Task: find which of 10 crystals that contain calcium has a bulk modulus of 26.77 GPa within 4.00 GPa, calculating the bulk modulus with AM05 in SIESTA 5.4.2 for one candidate at a time. Volume per atom for each candidate, from earlier calculations:

| candidate | structure | volume per atom (Å³) |
|---|---|---|
| CaSnO3 | R-3 | 13.68 |
| CaIn2Te4 | I-4 | 35.35 |
| Ca3In2 | P4/mbm | 30.97 |
| SrCaO2 | R-3m | 15.37 |
| CaO | rock salt | 13.74 |
| NaCaLaCl6 | P312 | 28.22 |
| CaClF | P4/nmm | 17.11 |
| CaPd2 | cubic Laves | 18.25 |
| NaCaLaBr6 | P312 | 33.03 |
| CaCu2S2 | I4/mmm | 16.26 |

The choice is guided by earlier results for crystals that contain calcium: a larger volume per atom mostly means a lower bulk modulus.

The first candidate is CaClF, with a bulk modulus of 55.18 GPa. The result is too high. CaPd2, with the larger volume per atom of 18.25 Å³, follows and gives 110.76 GPa. CaPd2 contradicts the rule of thumb, moving away from the target. The volume per atom is not all that counts, and the search goes on. To come down, the search turns to a larger volume per atom: CaIn2Te4 (volume per atom 35.35 Å³) yields 21.24 GPa. By a straight line through the last two results, the target lies at a volume per atom of about 34.29 Å³, so NaCaLaBr6 (33.03 Å³) is next: 24.42 GPa. This is the crystal sought. The search took four runs.